# Search for the strain along [010] under uniaxial stress that gives B2PN (Cm) a target transverse strain

At which strain along [010] under uniaxial stress does B2PN (Cm) have a transverse strain of -0.27 %? A deviation of up to 0.03 % is accepted. The search uses GFN1-xTB calculations run in tblite 0.8.0. Only the settings -1.5, -0.75, +0.75 and +1.5 % are available for runs.

Run 1: +0.75 %. Result: -0.15 %. The last result was too high. It follows from physics that a crystal that is stretched in one direction usually shrinks across it. The search accordingly proceeds to +1.5 %. The run gives -0.27 %. This lies within the tolerance. The search ends after two runs.